The search concerned 12 crystals of three elements. A volume per atom of 15.27 Å³, with a tolerance of 0.40 Å³, was to be found, and the candidates were calculated one at a time at the PBE level with GPAW 26.7.0. For all candidates, the mean atomic mass was known beforehand. The values are given below.

```
candidate	structure	mean atomic mass (u)
GePb3S4	P4/mmm	102.81
SiGeO4	I-4	27.45
MgSc2Tl	Heusler	79.65
AlNiPt	P3m1	93.58
AlTlO2	Fd-3m	65.84
In4AsP3	P-4m2	78.39
Li2MgSn	P6_3/mmc	39.22
MgSc3Ag4	Im-3m	73.83
Cd3CS	Pmmm	76.26
Al3CuIr	P3m1	67.34
V4AlTe8	F-43m	96.27
Be4SeS3	P-43m	26.40
```

Since, for crystals of three elements, a higher mean atomic mass has mostly been accompanied by a larger volume per atom in earlier results, candidates are chosen with this in view.

1. A first calculation for SiGeO4 gave 15.90 Å³.
2. A result above the target was obtained, so Be4SeS3 was selected, having a lower mean atomic mass of 26.40 u. The calculation gave 15.25 Å³.

The target of 15.27 Å³ is thus met within the tolerance, and the search is concluded after two runs.